# GaBAs2 (R3m): reaching a target density by varying the strain along [0001] under uniaxial stress

The question here is at which strain along [0001] under uniaxial stress the density of GaBAs2 (R3m) reaches 5.22 g/cm³, within 0.01 g/cm³. Calculations with PBEsol in GPAW answer it. One thing to be aware of is that the setting cannot be varied freely. Runs are possible at -1.5, 0, +1.5 and +3 % and at no other values.

The first run, at +3 %, gives 5.17 g/cm³. The current result is too low, and stretching a crystal usually lowers its density. Putting those two together, the next setting to try was 0 %. It gave 5.27 g/cm³.

If the value changed linearly, the target would be reached near +1.5 %. So the next run is at +1.5 %, the nearest setting available, giving 5.22 g/cm³. That is within the tolerance, so the search stops here.